Among 14 crystals that contain tantalum, one with a minimum direct gap of 1.4 eV is wanted. Results within 0.1 eV count as a match. The minimum direct gap comes from PBEsol calculations in Quantum ESPRESSO 7.5, done for one candidate after another.

Earlier calculations provide the formation energy of all candidates. These values are listed below.

```
candidate   structure  formation energy (eV/atom)
Ta2SbAsO8          P1                       -2.18
Ba2ScTaO6      P4/mmm                       -3.28
K2SrTa2O7      I4/mmm                       -2.83
TaAgN2           R-3m                       -0.37
TaNbSe5          P2/m                       -0.37
ScTaO4         Cmc2_1                       -3.15
KTaF6        P4_2/mcm                       -3.34
Ta2GeSnO8       P-4m2                       -2.12
Ta2PbBi2O9     I4/mmm                       -2.12
ScTaPb2O6      P4/mmm                       -2.40
LiTaCu2Se4      P-42m                       -0.64
NaLiTa2O6      P4/mmm                       -2.66
LiTaO3           Pnma                       -2.68
Li2TaSbO6         R-3                       -2.23
```

The choice of candidate follows earlier results. For crystals that contain tantalum, the minimum direct gap mostly falls as the formation energy rises.

1. The search begins with Ta2PbBi2O9. Its minimum direct gap is 2.7 eV.
2. This is too high. The next choice is LiTaCu2Se4, which has a higher formation energy of -0.64 eV/atom. Its result is 1.9 eV.
3. This result is too high. So the next candidate should have a higher formation energy. I chose TaAgN2, with a formation energy of -0.37 eV/atom. It gives 1.4 eV.

This crystal meets the target. No further candidates need to be checked.